This entry determines, by r2SCAN calculations in VASP, the biaxial strain in the (001) plane at which GeSnC14 (P-4m2) attains a volume per atom of 7.777 Å³ within 0.010 Å³. Only the settings -1, -0.5, 0, +0.5 and +1 % are open to calculation.

At 0 % the result is 7.665 Å³. I next try +0.5 %, because the current value is too low and stretching a crystal usually gives it more volume. The run gives 7.723 Å³. A linear estimate from the last two runs puts the target near +0.97 %. I run at +1 %, the closest available setting, and get 7.781 Å³. The result falls inside the tolerance, and I stop the search at this point.